Our target is a surface energy of 1.951 J/m² for Al2CoRh (P4/mmm), with a tolerance of 0.005 J/m². The quantity to vary is the thickness of a film with (110) faces. Calculations are done with PBE in the unnamed code. Runs are possible only at the settings 4.2, 6.2, 8.3 and 10.4 Å.

Start with a run at 8.3 Å. This gives 1.967 J/m².
The value exceeds the target. We do not yet know the direction of change, so a second run is made at 6.2 Å. The result is 1.979 J/m².
The value moved away from the target. So the next run is at 10.4 Å, in the opposite direction. The result is 1.954 J/m².
This is within the tolerance. The search ends here.